Which biaxial strain in the (001) plane gives GeO2 (rutile) a band gap of 1.32 eV within 0.01 eV? Calculations with PBE in Quantum ESPRESSO answer this. No settings other than -3, -2, -1 and 0 % can be run.

The search begins at 0 %, with a result of 1.24 eV.

Too low a value from the first run, made at the outermost setting, leaves one side to search. Running -2 % next yields 1.41 eV.

The last two runs, joined by a straight line, point to about -0.9 %. At -1 %, the nearest setting available, the result is 1.32 eV.

This meets the target within the tolerance, which ends the search.